The search covers 13 tungsten vacancies, and ends when a candidate with a defect formation energy of 1.38 eV, within 0.10 eV, is found. Each SevenNet-l3i5 calculation is done in SevenNet. The maximum shift of a host atom of each candidate, known from earlier calculations, is listed below.

| candidate | crystal structure | defect | max. shift of a host atom (Å) |
|---|---|---|---|
| Zr2W2C3 | R3m | W vacancy (site 1 of 2), cell of 27 atoms | 0.1 |
| Ta4Ru3W | I4/mmm | W vacancy, cell of 31 atoms | 0.2 |
| VWN2 | P6_3/mmc | W vacancy, cell of 31 atoms | 0.3 |
| TaW3Si7Ge | Cm | W vacancy (site 2 of 3), cell of 35 atoms | 0.0 |
| HfWN2 | P-6 | W vacancy (site 3 of 3), cell of 35 atoms | 0.1 |
| CrW2MoN4 | Cm | W vacancy (site 2 of 2), cell of 23 atoms | 0.7 |
| AlW2N | P6_3/mmc | W vacancy, cell of 31 atoms | 0.2 |
| TaW2 | Fmmm | W vacancy, −1.2% biaxial strain in the (001) plane, cell of 35 atoms | 0.1 |
| W2MoSi6 | C2/m | W vacancy, cell of 26 atoms | 0.0 |
| WSi2 | I4/mmm | W vacancy, cell of 26 atoms | 0.1 |
| Re2W | P-3m1 | W vacancy, cell of 23 atoms | 0.2 |
| TaWN2 | Imm2 | W vacancy, cell of 31 atoms | 0.1 |
| W2MoN3 | R32 | W vacancy, cell of 23 atoms | 0.2 |

Earlier results for tungsten vacancies show that those with a larger maximum shift of a host atom mostly have a lower defect formation energy, which guides the choice of candidate.

The search starts with the W vacancy in TaW2, which gives 2.77 eV. Since this lies above the target, the next candidate is the W vacancy in VWN2, with a larger maximum shift of a host atom of 0.3 Å. It gives 1.44 eV. This is the crystal that matches 1.38 eV, so the search finishes here.